The question here is which of 14 crystals of space group P3m1 has a longitudinal speed of sound of 4.74 km/s, within 0.10 km/s. The longitudinal speed of sound is calculated one candidate at a time with SevenNet-0 in SevenNet 0.13.0. From previous calculations, the mean nearest-neighbour distance is known for all of the candidates. These values are collected in the table.

| candidate | mean nearest-neighbour distance (Å) |
|---|---|
| Al4As3P | 2.4390 |
| Mg2HgTe2Se | 2.7575 |
| ZnCd3Te2Se2 | 2.6787 |
| Mg3TeSeS | 2.5757 |
| ZrWN2 | 2.2223 |
| InNi2AuBi | 2.6392 |
| ZrWC | 2.1991 |
| MgZnSeS | 2.4239 |
| Hg3TeS2 | 2.6296 |
| AlGaInP3 | 2.4142 |
| AlGa2P3 | 2.3827 |
| YScAl2In2N6 | 2.2276 |
| Li3LaBiP | 2.7099 |
| Ta2VCN2 | 2.1879 |

For crystals of space group P3m1, previous calculations suggest that a larger mean nearest-neighbour distance usually goes together with a smaller value of the longitudinal speed of sound. The search made use of this trend.

The search starts with Mg2HgTe2Se, which gives 3.23 km/s.

Since the result is below the target, a crystal with a smaller mean nearest-neighbour distance is chosen next. This is Mg3TeSeS, whose mean nearest-neighbour distance is 2.5757 Å, and it gives 4.69 km/s.

This result is close enough to the target of 4.74 km/s, so the search ends with this crystal after two runs.